**Tuning the strain normal to the plane of Co2Mo (cubic Laves) by biaxial strain in the (001) plane**

For Co2Mo (cubic Laves), which biaxial strain in the (001) plane gives a strain normal to the plane of 0.81 % within 0.20 %? Calculations with PET-OMat-S in UPET decide. Only the settings -2.4, -1.2, +1.2 and +2.4 % are available for calculation.

The first run is at +2.4 % and gives -1.54 %. The value is too low. Given that a crystal that is stretched in a plane usually gets thinner across it, the appropriate next setting is -1.2 %. The run with -1.2 % gives 0.80 %. This is within the tolerance, and the search ends.